## Selection from crystals that contain aluminium by band gap

Calculations with PBEsol+D3(BJ) in the unnamed code are made one candidate at a time to find which of 12 crystals that contain aluminium has a band gap of 1.40 eV, within 0.10 eV. Values of mean nearest-neighbour distance for all candidates are available from previous calculations:

```
candidate    structure  mean nearest-neighbour distance (Å)
Al2O3             R-3c                                1.852
LuAl2      cubic Laves                                2.833
AlCuS2        P6_3/mmc                                2.174
AlB3P2N2          Pmm2                                1.599
Mg2Al2Se5        P-3m1                                2.440
AlInO3             R32                                1.962
ZnAlGaO4           R3m                                1.914
AlGaIn2O6           R3                                1.966
AlGaAg2S4          I-4                                2.307
AlAgO2        P6_3/mmc                                1.949
AlAgO2            R-3m                                1.949
CaAl2      cubic Laves                                2.928
```

Earlier results for crystals that contain aluminium show that a larger mean nearest-neighbour distance mostly comes with a smaller band gap. This trend guides the choice of candidates.

The search starts with CaAl2, which gives 0.00 eV. The value lies below the target, so Mg2Al2Se5, whose mean nearest-neighbour distance is smaller at 2.440 Å, is calculated next. It gives 1.34 eV. The result agrees with the target of 1.40 eV within the tolerance. The search ends with this crystal.